In this example, the question is which of 13 crystals of space group I4/mmm that contain palladium has a volume per atom of 11.965 Å³, within 0.500 Å³. We calculate the volume per atom for one candidate at a time, using r2SCAN in VASP. The following table shows the mean atomic mass of each candidate, known in advance.

```
candidate  mean atomic mass (u)
Cs2PdI6                  125.96
PdPb3O4                   99.00
Zn2Pd3                    90.00
Li2PdH4                   17.76
Pd2Si                     80.31
Ba2PdF6                   55.01
Au3Pd                    174.33
Al2Ni5Pd                  56.73
SrPd2As2                  90.06
Be2Pd3                    67.46
SrPd2P2                   72.48
SrPd2Sb2                 108.80
TiPd2                     86.90
```

Earlier results for crystals of space group I4/mmm that contain palladium show that those with a higher mean atomic mass mostly have a larger volume per atom. We can use this to guide the choice. To start, we calculate Pd2Si and obtain 15.358 Å³. That is too high, so next is a crystal with a lower mean atomic mass: Be2Pd3, at 67.46 u. It gives 11.915 Å³. This crystal matches the target, which ends the search after two runs.